Finding the number of layers at which BN (R3m) reaches a wanted minimum direct gap

This search targets a minimum direct gap of 6.9 eV (within 0.1 eV) for BN (R3m), varying the number of layers. All runs use PBE0@PBE in GPAW 26.7.0. Structural relaxation was done separately, with rev-vdW-DF2. Runs can be performed at 1, 2, 3 and 5 layers, but not at any intermediate setting.

Our first run is at 5 layers and gives 6.3 eV. Our first choice was an extreme setting, and its result was too low. All remaining candidates therefore lie on one side, and 2 layers comes next, with a result of 6.7 eV. The trend is right but the step was too short, so we run at 1 layer and get 6.9 eV. This lies within the tolerance, which completes the search.